It is to be determined at which pressure the mean nearest-neighbour distance of YCuO2 (P6_3/mmc) reaches 1.9474 Å, within 0.0020 Å. This is answered by calculations with PBE in VASP. Runs are restricted to the settings 0, 3, 6, 9 and 12 GPa.

A first calculation at 3 GPa yields 1.9354 Å. Because pressure usually brings the atoms closer together and the current value is too low, 0 GPa is chosen for the next run. It yields 1.9485 Å.

This result is accepted as within the tolerance, and the search is concluded. The setting at which exactly 1.9474 Å would be reached is estimated at about 0.25 GPa by interpolating between the runs.